## Finding the biaxial strain in the (0001) plane that gives AlAgS2 (P3m1) the wanted in-plane stress

Goal: find the biaxial strain in the (0001) plane at which the in-plane stress of AlAgS2 (P3m1) is −4.94 GPa, give or take 0.50 GPa. The calculations are done with WC in ABINIT. Runs can only be done at the following settings: -3, -1.5, +1.5 and +3 %.

Our first run is at +3 %, with a result of 4.05 GPa. Given that more stretching needs more tensile stress, and with the last value too high, the search moves on to −1.5 %. That run gives −2.44 GPa.

A straight line through the last two runs reaches the target at about −3.2 %. The nearest available setting is −3 %, which gives −5.18 GPa. The target of −4.94 GPa is met within the tolerance, and the search ends here.